At which biaxial strain in the (001) plane does the volume per atom of ZrHf2TiO8 (P2) come to 13.602 Å³? We accept results within 0.020 Å³. The calculations use PET-MAD-S 1.6 in UPET. The runs are limited to -2, -1, 0, +1 and +2 %.

We start at 0 %. The result is 13.452 Å³.

It is known that stretching a crystal usually gives it more volume. The current value is too low, so the next setting was +2 %. This run gave 13.639 Å³.

The target lies between the results at 0 % and +2 %. So the next run is at +1 %, between the two. It gives 13.541 Å³.

The search ends without a match. The target is 13.602 Å³. The results for +1 % and +2 % lie on either side of it, but neither is close enough. The best is +2 %, which gave 13.639 Å³. Linear interpolation puts the target at about +1.6 %.